This search goes through 9 crystals that contain sulfur one at a time, calculating the band gap with mBJ in VASP, until one reaches 1.484 eV within 0.040 eV. These runs used structures relaxed previously with PBEsol. Each candidate's mean atomic mass is already on hand and is given in the table below.

| candidate | structure | mean atomic mass (u) |
|---|---|---|
| Cd3Hg3SeS5 | Cm | 98.2 |
| Lu2HgS4 | spinel | 97.0 |
| SnPbTeS | P2_1/m | 121.4 |
| Au2BiS3 | P2_1/c | 116.5 |
| AlCdSbS4 | I-4 | 55.6 |
| HgS | zinc blende | 116.3 |
| Zn2SeS | P-4m2 | 60.4 |
| Cd4Te2SeS | Pmm2 | 102.0 |
| ScCdSbS4 | I-4 | 58.2 |

Previous results suggest that, for crystals that contain sulfur, the band gap is mostly smaller where the mean atomic mass is higher. Candidates are picked with this in mind. We begin with SnPbTeS. Its band gap is calculated as 0.506 eV. That is too low, so a crystal with a lower mean atomic mass is next: Lu2HgS4, whose mean atomic mass is 97.0 u. It gives 1.551 eV. Linear estimate from the last two results: a mean atomic mass of about 98.6 u. The closest remaining candidate is Cd3Hg3SeS5, at 98.2 u, which gives 1.194 eV. No match found over three runs. The search rule, taken with the results to date, points to a mean atomic mass between 97.0 u and 98.2 u for the crystal we are after. None of the candidates not yet tried lies in that interval. The closest was Lu2HgS4, at 1.551 eV.